# A search over point defects in crystals that contain arsenic for a given change in volume per atom

Using MACE-MPA-0 in MACE 0.3.16, the change in volume per atom of 11 point defects in crystals that contain arsenic is calculated one at a time until one comes to -3.7 %, within 0.1 %.

Here is the distance to the site's neighbours of each candidate, as known from earlier calculations:

| candidate | crystal structure | defect | mean distance to neighbours (Å) |
|---|---|---|---|
| NaScAg2As2 | P-62m | Ca-doped, cell of 36 atoms | 3.2857 |
| AlInSbAs | Pmm2 | Cd-doped, cell of 32 atoms | 2.7611 |
| GaAlAs2 | Cm | Ge-doped, cell of 24 atoms | 2.4733 |
| GaAs | wurtzite | 25% Fe | 2.3997 |
| Mg2Si2AsP3 | C2 | 4.17% S | 2.4678 |
| VCrAs2 | Pmc2_1 | 12.5% P | 2.5674 |
| AlAs | zinc blende | 6.25% Bi | 2.7098 |
| Al6Sb3AsP2 | Pmm2 | Ru-doped, cell of 48 atoms | 2.5503 |
| Ga2SbAs | P3m1 | Zn-doped, cell of 36 atoms | 2.5704 |
| AlIn2As3 | I-4m2 | Se-doped, cell of 30 atoms | 2.6865 |
| ZnAlAsSe | R3m | Sb-doped, cell of 28 atoms | 2.5669 |

Among point defects in crystals that contain arsenic, a larger distance to the site's neighbours has mostly gone with a larger change in volume per atom in earlier results. That helped decide which candidate to try.

The first candidate was Zn-doped Ga2SbAs, with a change in volume per atom of -0.3 %.

Too high, so the search moved to a smaller distance to the site's neighbours. The next candidate, GaAs with 25% Fe with 2.3997 Å, gave -3.7 %.

Since that is close enough to -3.7 %, this crystal is the one the search was meant to find, and the search ends after two runs.